At which pressure does the minimum optical phonon frequency of CdSiN2 (R3m) reach 94.52 cm⁻¹, within 1.00 cm⁻¹? Calculations with MACE-MPA-0 in MACE 0.3.16 answer this. Calculations are available only at the following settings: 0, 4, 8 and 16 GPa.

The first run, at 8 GPa, gives 106.38 cm⁻¹. Too high, then. One result alone does not show the direction, so the next run is at 0 GPa. The result is 118.90 cm⁻¹. Taking the last two runs and joining them with a straight line, we expect the target at roughly 15.6 GPa. The closest available setting, 16 GPa, gives 94.84 cm⁻¹. This lies close enough to the target, and we stop here.